HfTiN2 (Pmmn): biaxial strain in the (001) plane required for a specified maximum zone-centre phonon frequency without LO shift

The task is to find the biaxial strain in the (001) plane at which the maximum zone-centre phonon frequency without LO shift of HfTiN2 (Pmmn) reaches 588.68 cm⁻¹, within 3.00 cm⁻¹. Each run is a PBE calculation in the unnamed code. Runs are available only at the following settings: -3, -2, -1 and 0 %.

A first calculation at -1 % gives 569.05 cm⁻¹. The result lies below the target. To find the direction, a second run at -3 % is needed, and it gives 618.46 cm⁻¹. From the last two runs, a linear estimate places the target at about -1.8 %. At -2 %, the nearest setting available, the result is 588.60 cm⁻¹. The target of 588.68 cm⁻¹ is met within the tolerance after three runs.

The table below lists all runs described above, in the order in which they were made.

| strain (%) | max. phonon at Γ, no LO shift (cm⁻¹) |
|---|---|
| -1 | 569.05 |
| -3 | 618.46 |
| -2 | 588.60 |